Which of the sheets that contain phosphorus has the wanted minimum direct gap

The question is which of 14 sheets that contain phosphorus has a minimum direct gap of 1.57 eV, within 0.09 eV. I calculated the minimum direct gap with PBE+D3(BJ) in GPAW 26.7.0, one candidate at a time.

Here is the mean nearest-neighbour distance for each candidate, taken from earlier calculations:

| candidate | form | mean nearest-neighbour distance (Å) |
|---|---|---|
| Li2Mo6P3Cl3 | single layer | 2.51 |
| ZrHfP2Cl2 | 2 layers | 2.56 |
| Ti2AsPCl2 | single layer | 2.46 |
| SiP2 | 3 layers | 2.26 |
| Si3Ge3As2P4 | single layer | 2.32 |
| Si2AsP | single layer | 2.30 |
| SbPO4 | 2 layers | 1.63 |
| SiGe5P6 | 2 layers | 2.34 |
| ZnCdP2S6 | 2 layers | 2.16 |
| AgSbP2Se6 | 2 layers | 2.33 |
| TiPI | single layer | 2.57 |
| Hf2PS2Cl | single layer | 2.53 |
| Pd3P2S8 | 3 layers | 2.12 |
| Be2PI | single layer | 2.18 |

Earlier results for sheets that contain phosphorus show that a larger mean nearest-neighbour distance mostly goes with a smaller minimum direct gap, so that's a useful guide for picking the next candidate.

Starting with SiP2, the calculated minimum direct gap is 0.84 eV. Too low means going to a smaller mean nearest-neighbour distance. For Pd3P2S8 (mean nearest-neighbour distance 2.12 Å) the result is 1.63 eV. This crystal fits 1.57 eV, which means the search is over after two runs.